A target density and where to find it among crystals of space group P-3m1

Among 10 crystals of space group P-3m1, one is sought whose density is 9.582 g/cm³ within 0.100 g/cm³. Calculations with SG4 in VASP are run on one candidate after another. The table below gives the mean atomic mass of each candidate, which is known beforehand.

| candidate | mean atomic mass (u) |
|---|---|
| Ba2MgO3 | 58 |
| MgCdTe2 | 98 |
| SrZn2N2 | 49 |
| SrZn2As2 | 74 |
| PtSn3Te8 | 131 |
| ZnSnTe2 | 110 |
| SiSn | 73 |
| Ca2MgO3 | 25 |
| MgZn2O3 | 34 |
| Pt3SnTe8 | 144 |

We can use a trend seen before in crystals of space group P-3m1: a higher mean atomic mass mostly comes with a higher density. It points to the next candidate.

Candidate one is PtSn3Te8, which gives 7.770 g/cm³. Since the result is too low, we turn to Pt3SnTe8, which has a higher mean atomic mass (144 u). It gives 9.513 g/cm³. This is the one. No further candidates are needed.